We want to find the strain along [11-20] under uniaxial stress at which MoS2 (P6_3/mmc) has an isotopically pure lattice thermal conductivity at 300 K of 70.96 W/(m K), give or take 0.30 W/(m K). To find it, we run rev-vdW-DF2 calculations in VASP 6.6.1. The available settings are limited to -1, 0, +1 and +2 %.

We start at +2 % and get 68.92 W/(m K). The first run already used a setting at one end of the range, and its result came out too low. That leaves only the settings on one side, so the next run uses +1 %, which gives 70.91 W/(m K). That is within the tolerance, so the search ends here.